We look among 8 crystals of space group F222 for one with a density of 8.6 g/cm³, to within 0.1 g/cm³. Each candidate is calculated separately with PET-OMAD-S in UPET 0.3.1. The table below gives the known mean atomic mass of each candidate.

| candidate | mean atomic mass (u) |
|---|---|
| TiTaSi2Ge2 | 71.7 |
| TiNbSi4 | 42.2 |
| ScTaGa2As2 | 85.9 |
| TiVSi4 | 35.2 |
| TaWSi2Ge2 | 94.4 |
| TiTaSi4 | 56.9 |
| ZrHfSi4 | 63.7 |
| ScNbGa4 | 69.5 |

We rely on a trend seen earlier for crystals of space group F222: where the mean atomic mass is higher, the density is mostly higher as well. This helps decide which candidate comes next.

The calculation for ScNbGa4, our first candidate, returns 6.8 g/cm³. Too low. We move to a crystal with a higher mean atomic mass, namely TaWSi2Ge2 (94.4 u), which gives 10.7 g/cm³. A straight line through the last two results suggests a mean atomic mass near 81.0 u. ScTaGa2As2, at 85.9 u, is the nearest remaining candidate and yields 8.6 g/cm³. This is close enough to the target, and the search among the candidates ends here after three runs.